**Determination of the pressure that yields a prescribed volume per atom in HCl (I4mm)**

Calculations with rev-vdW-DF2 in VASP are used to find the pressure for which HCl (I4mm) attains a volume per atom of 17.2 Å³, to within 0.2 Å³. The settings considered here are restricted to 0, 1, 2, 3 and 4 GPa.

At 0 GPa, a value of 19.3 Å³ is obtained. It is known that pressure lowers the volume per atom. With the current value too high, the calculation was therefore repeated at 1 GPa, which yielded 17.3 Å³. The result is therefore sufficiently close to the target of 17.2 Å³, and no further runs were needed.